# Search over share of Zr replaced by Ti for a chosen density of Zr (fcc)

At which share of Zr replaced by Ti does the density of Zr (fcc) come to 4.86 g/cm³, within 0.10 g/cm³? This was determined from PBEsol calculations in VASP. Runs can only be performed at the following settings: 0, 25, 50, 75 and 100 %.

A first calculation was made at 50 %, giving 5.94 g/cm³.
Because the value lies above the target and the direction is unknown after one run, a run at 100 % followed. It gives 4.80 g/cm³.
The result is close enough to the target of 4.86 g/cm³, and two runs were needed in total.
If the runs are interpolated, exactly 4.86 g/cm³ corresponds to about 97.4 %.